**Finding among crystals that contain zinc a crystal with a target bulk modulus**

Using MACE-MPA-0 in MACE 0.3.16, we calculated the bulk modulus of one candidate at a time, looking among 13 crystals that contain zinc for a value of 126.41 GPa within 3.00 GPa.

Earlier calculations had given the formation energy for every candidate. These values are collected in the following table.

| candidate | structure | formation energy (eV/atom) |
|---|---|---|
| Zn4Cd3HgSe8 | R3m | -0.6019 |
| MgZnCd2O4 | P1 | -1.6393 |
| Zn2CuO3 | Cm | -1.2025 |
| Mg2Zn3CdTe2Se4 | Cm | -0.7893 |
| Zn4SiSnO8 | I-4 | -1.8421 |
| Zn6Te2SeS3 | Pmm2 | -0.6409 |
| MgZn2S3 | P3m1 | -1.0073 |
| Mg2Zn3O5 | Cm | -2.0433 |
| Mg4ZnHg3Te6Se2 | Cm | -0.6117 |
| ZnSiO3 | R-3 | -2.2723 |
| Mg3Zn3Cd2O8 | P3m1 | -1.8833 |
| ZnCd2NiSe4 | Pm | -0.4395 |
| Li4ZnGaAg2 | R3m | -0.2686 |

The choice was guided by earlier results for crystals that contain zinc: among them, a higher formation energy mostly came with a lower bulk modulus.

1. The first candidate was Zn4Cd3HgSe8, whose bulk modulus came out as 46.13 GPa.
2. The value lay below the target, so the search moved to a lower formation energy. For Mg3Zn3Cd2O8, with -1.8833 eV/atom, the calculation gave 104.73 GPa.
3. The last value fell short of the target, so ZnSiO3, with its lower formation energy of -2.2723 eV/atom, was calculated next, giving 170.73 GPa.
4. Drawing a straight line through the last two results, we estimated that the target lay at a formation energy of about -2.0111 eV/atom. The closest remaining candidate was Mg2Zn3O5 (-2.0433 eV/atom), which gave 124.35 GPa.

The result was within the tolerance of the target, which identified this crystal as the one sought.